We seek the strain along [100] under uniaxial stress for which the calculated mean nearest-neighbour distance of Ti2N2O (Cmc2_1) equals 1.854 Å within 0.001 Å. All runs use PBE in VASP. For this question, the available settings are -4.5, -3, -1.5 and 0 % only.

At 0 %, the starting point, the result is 1.859 Å. The value so far is too high. Since stretching a crystal usually moves its atoms apart, the next setting is -1.5 %, which gives 1.854 Å. With 1.854 Å at -1.5 %, the target of 1.854 Å is met. In all, two runs were made.